# Target mean nearest-neighbour distance for SrZrO3 (I4/mcm): scan of strain along [110] under uniaxial stress

Calculations with rigid-ion Morse in LAMMPS determine the strain along [110] under uniaxial stress that brings the mean nearest-neighbour distance of SrZrO3 (I4/mcm) to 2.1882 Å within 0.0010 Å. Runs are possible only at -3, -2, -1 and 0 %.

The first run, at 0 %, gives 2.2074 Å. −1 % comes next, because the value is too high and stretching a crystal usually moves its atoms apart. It yields 2.1997 Å. Right direction, not far enough. Next −2 %: 2.1922 Å. A straight line through the last two results points to about −2.5 %. The nearest setting, −3 %, gives 2.1849 Å. Search ended without a match. Results for the adjacent settings −3 % and −2 % enclose 2.1882 Å but are outside tolerance. −3 % comes closest with 2.1849 Å, and a straight line between the two crosses the target near −2.5 %.

Each run above, listed in sequence:

| strain (%) | mean nearest-neighbour distance (Å) |
|---|---|
| 0 | 2.2074 |
| −1 | 2.1997 |
| −2 | 2.1922 |
| −3 | 2.1849 |